# Selection of a crystal with a required elastic constant C12 from crystals of 5 elements

This entry records the search for a crystal, among 10 crystals of 5 elements, with an elastic constant C12 of 98.23 GPa, within 4.00 GPa. The elastic constant C12 is calculated with MACE-MPA-0 in MACE 0.3.16, one candidate at a time. The following table lists the volume per atom of the candidates, taken from previous calculations.

<table>
<tr><th>candidate</th><th>structure</th><th>volume per atom (Å³)</th></tr>
<tr><td>Cs2K3AgTeO2</td><td>P-4m2</td><td>35.1</td></tr>
<tr><td>LiTaNbAgO6</td><td>R3</td><td>12.0</td></tr>
<tr><td>BaSrHfTiO6</td><td>F-43m</td><td>13.6</td></tr>
<tr><td>BaZrHfSnO6</td><td>R3m</td><td>15.2</td></tr>
<tr><td>BaSrZrTiO6</td><td>F-43m</td><td>13.8</td></tr>
<tr><td>Ba4TaNbAl2O12</td><td>I4/mmm</td><td>13.4</td></tr>
<tr><td>GaCuSiSnO6</td><td>R3</td><td>10.6</td></tr>
<tr><td>LaInCu2Te2O2</td><td>P4mm</td><td>19.7</td></tr>
<tr><td>TiTa2RuPb4O12</td><td>I4/mmm</td><td>13.3</td></tr>
<tr><td>Zn4Hg4Te3SeS4</td><td>P3m1</td><td>27.6</td></tr>
</table>

Previous results for crystals of 5 elements suggest that the elastic constant C12 is mostly lower when the volume per atom is larger, and the candidates are chosen accordingly.

For the first candidate, TiTa2RuPb4O12, the calculation yields 147.56 GPa. That is too high, so the next candidate has a larger volume per atom: LaInCu2Te2O2, at 19.7 Å³. It gives 40.69 GPa. A linear estimate from the two most recent results places the target near a volume per atom of 16.3 Å³. The closest remaining candidate is BaZrHfSnO6 (15.2 Å³), which yields 95.23 GPa. With this result inside the tolerance, the crystal sought has been found after three runs.